Using GFN1-xTB in tblite, we calculate the mean nearest-neighbour distance of GaInP2 (P-4m2) at several values of the biaxial strain in the (001) plane until it reaches 2.4685 Å, within 0.0010 Å. Calculations are available only at 0, +0.8, +1.6 and +2.4 %, so the answer has to be chosen from among these settings.

A first calculation at 0 % yields 2.4621 Å.
As the value we have is too low, we use the fact that stretching a crystal usually moves its atoms apart to decide where to go next. This points to +0.8 %, for which the calculation gives 2.4684 Å.
With this result inside the tolerance, the search is finished.